**Matching a prescribed volume per atom within crystals of four elements**

This section identifies which of 11 crystals of four elements has a volume per atom of 23.22 Å³, within 0.50 Å³. The volume per atom is calculated for one candidate at a time with RPBE in SIESTA.

Already known for all candidates is the mean atomic mass, shown in the table below.

```
candidate    structure  mean atomic mass (u)
Pd6Bi3SbSe4         Cm                 121.7
Ti2VMo2N5         I4mm                  40.9
Sr2TiSnO6       P4/mmm                  43.8
Ba2TiSnO6        Fm-3m                  53.7
CaNiPCl          I-4m2                  41.3
TaNbAsP           Imm2                  94.9
La3Ge2N3O4        Immm                  55.7
ZrHf2TiO8           P1                  52.0
ZrHfWC           P-6m2                 116.4
Mg3In3SiGe          Pm                  64.8
RbPb2PBr2        P-6m2                 115.1
```

Earlier calculations on crystals of four elements indicate that mean atomic mass and volume per atom mostly rise together: a higher mean atomic mass usually accompanies a larger volume per atom. The candidates are chosen accordingly.

The initial calculation, for ZrHfWC, yields 16.82 Å³. A result below the target calls for a crystal with a higher mean atomic mass. The next candidate, Pd6Bi3SbSe4 (121.7 u), gives 23.14 Å³. After two runs, the search ends with Pd6Bi3SbSe4, whose value of 23.14 Å³ meets the target.